Task: find the thickness of a film with (100) faces at which the electron affinity of NaNO2 (Imm2) reaches 3.250 eV, within 0.006 eV. Calculations use PBEsol in VASP 6.6.1. Results can be obtained only for 3.5, 5.3, 7.1 and 8.9 Å.

At 7.1 Å, the first calculation gives 3.232 eV.
That is too low. One run does not show which way to go, so a second run is made at 8.9 Å. It gives 3.248 eV.
This is within the tolerance. The search ends after two runs.